This search varies the pressure for Ca3Zn4As4 (Immm). The target mean nearest-neighbour distance is 2.68 Å, within 0.01 Å. Each run is a calculation with MACE-MPA-0 in MACE 0.3.16. Calculations can be done at 0, 2.5, 5 and 10 GPa and at no other setting.

First run at 0 GPa. Result: 2.71 Å. Result so far: too high. From physics, pressure usually brings the atoms closer together. The search therefore continues with 5 GPa, which gives 2.65 Å. A straight line through the last two runs reaches the target at about 2.5 GPa. The nearest available setting is 2.5 GPa. It gives 2.68 Å. This is close enough. The search stops.